The question here is at which biaxial strain in the (001) plane the density of HfTi6N7 (I4/mmm) reaches 6.79 g/cm³, within 0.02 g/cm³. Calculations with PET-OMat-S in UPET 0.3.1 are used to answer it. Calculations are available only at the following settings: -2, -1, 0, +1 and +2 %.

The first run, at +1 %, gives 6.60 g/cm³. The value so far is too low. Since stretching a crystal usually lowers its density, the next setting to try is 0 %, which gives 6.70 g/cm³.

A linear estimate from the last two points puts the target near -0.9 %, so we run at -1 %, the closest setting, and obtain 6.79 g/cm³. Since this agrees with 6.79 g/cm³ within the tolerance, the search is complete after three runs.